The aim is to determine the biaxial strain in the (001) plane at which the mean nearest-neighbour distance of Ni3Cu2AuSn2 (Pm) reaches 2.53 Å to within 0.01 Å. The question is addressed through calculations with PBEsol in VASP. Runs were possible at -2.4, -1.2, 0, +1.2 and +2.4 % only, and the discussion below is confined to these settings.

Beginning at 0 %, the first run returns 2.57 Å. At -1.2 %, the calculation gives 2.55 Å. This setting was selected because the preceding value was too high and because stretching a crystal usually moves its atoms apart.

The straight line defined by the last two results crosses the target at roughly -2.4 %. The run at -2.4 %, the nearest setting, gives 2.53 Å. With this result, the target of 2.53 Å is met within the tolerance, and the search concludes after three runs.